Finding the right biaxial strain in the (0001) plane for a chosen strain normal to the plane in ZnSe (wurtzite)

At which biaxial strain in the (0001) plane does the strain normal to the plane of ZnSe (wurtzite) reach 0.955 %, within 0.090 %? Calculations with MS2 in GPAW can answer this. Runs were possible at a fixed set of settings only. These were -1.5, -0.75, +0.75 and +1.5 %.

We start at +1.5 %. The result is -0.882 %. It is known that a crystal that is stretched in a plane usually gets thinner across it. With the value too low, the search turns to -0.75 %. The result there is 0.456 %. A straight line through the last two runs hits the target at about -1.59 %. The nearest available setting is -1.5 %. It gives 0.920 %. The value is within the tolerance. No further runs are needed.